# Finding a crystal with a given substitution energy among iridium-doped crystals that contain platinum

Take 9 iridium-doped crystals that contain platinum. We look for a substitution energy of 0.72 eV, with a tolerance of 0.04 eV. We calculate one crystal after another with r2SCAN in the unnamed code.

From earlier calculations, we already know the distance to the site's neighbours of each candidate. Here they are.

```
candidate	crystal structure	defect	mean distance to neighbours (Å)
AlPt	P2_13	Ir-doped, cell of 32 atoms	2.58
Ti2Pt2SiGe	P-4m2	Ir-doped, cell of 24 atoms	2.53
Cu3Pt	Cu3Au type	Ir-doped, cell of 32 atoms	2.59
AgPt3	Cu3Au type	Ir-doped, cell of 32 atoms	2.78
HgPt5P	P4/mmm	Ir-doped, cell of 28 atoms	2.87
Al2Pt	antifluorite	Ir-doped, cell of 24 atoms	2.53
TiPt3	Cu3Au type	Ir-doped, cell of 32 atoms	2.75
Ti2AlPt2P	R3m	Ir-doped, cell of 24 atoms	2.53
FeNi4Pd2Pt	P4mm	Ir-doped, cell of 32 atoms	2.62
```

Among iridium-doped crystals that contain platinum, earlier results link the two properties. A larger distance to the site's neighbours mostly comes with a higher substitution energy. That guides the next choice.

1. We calculate Ir-doped Al2Pt first and get 0.59 eV.
2. Too low. We move to Ir-doped AlPt, whose distance to the site's neighbours is larger at 2.58 Å. That gives 0.69 eV.

This is close enough to 0.72 eV. So this crystal is the one we wanted.